## Tuning the volume per atom of NaCNO (R3m) by share of Na replaced by Li

The share of Na replaced by Li is sought at which the volume per atom of NaCNO (R3m) comes to 13.81 Å³, to within 0.20 Å³. Runs use PBE with VASP. Calculations are available only at 0, 33.3, 66.7 and 100 %.

The first run, at 0 %, gives 14.86 Å³. Because the first run, at the end of the range, gave too high a value, all remaining candidates lie on one side. The next is 66.7 %, with a result of 12.58 Å³. The last two results, joined by a straight line, point to about 31 %. At 33.3 %, the nearest setting, the result is 13.92 Å³. This satisfies the tolerance. No more settings are tried.